Using PET-OMAD-S in UPET, we search for the biaxial strain in the (001) plane at which NbW6 (C2/m) has a density of 17.629 g/cm³, to within 0.030 g/cm³. Calculations are available only at 0, +1, +2 and +3 %.

Starting at 0 %, we obtain 17.805 g/cm³. The value so far is too high. Since stretching a crystal usually lowers its density, the next run used +2 %, which gave 17.415 g/cm³. The linear estimate from the last two runs places the target near +0.9 %. We run at +1 %, the closest available setting, and obtain 17.615 g/cm³. The target of 17.629 g/cm³ is thus met within the tolerance, and the search stops here.